This search uses PET-OMat-S in UPET to find out at which biaxial strain in the (0001) plane the volume per atom of ZrMn2Ru4Mo (R-3m) comes to 15.32 Å³, within 0.03 Å³. The available settings are limited to -1.5, -0.75, 0, +0.75 and +1.5 %.

We start at 0 %, which gives 15.03 Å³.

The current value is too low. It is known that stretching a crystal usually gives it more volume, so +1.5 % is the sensible next setting. It gives 15.30 Å³. That falls within tolerance, which finishes the search in two runs.